For Al3Ga4As7 (Cm), the biaxial strain in the (100) plane is sought at which the minimum direct gap equals 0.85 eV within 0.03 eV. The search uses PBE+D3 as implemented in SIESTA. Note on method: the structures were relaxed with LDA ahead of, and independently of, the calculations reported here. The available runs are restricted to -2.4, -1.2, 0, +1.2 and +2.4 %.

Starting at 0 % yields 1.38 eV.

The value is too high. With only one point there is no indication of direction, so a second run follows at +2.4 %, giving 0.87 eV. With this the target of 0.85 eV is met to within tolerance, and no further runs are needed.